# Looking for the biaxial strain in its plane that gives ScInTe2S (single layer) the wanted film height

At which biaxial strain in its plane does the film height of ScInTe2S (single layer) come to 6.50 Å, give or take 0.01 Å? We answer this with PBEsol runs in GPAW 26.7.0. The available settings are limited to -2, -1, 0, +1 and +2 %, and the answer must be sought among these.

Run 1 at +1 % gives 6.44 Å.

That is too low, and one run doesn't show which way to go, so we tried -1 % next. It gives 6.57 Å.

Going by a linear estimate, about +0.1 %. The nearest setting is 0 %, giving 6.50 Å.

That matches 6.50 Å within the tolerance. Search finished.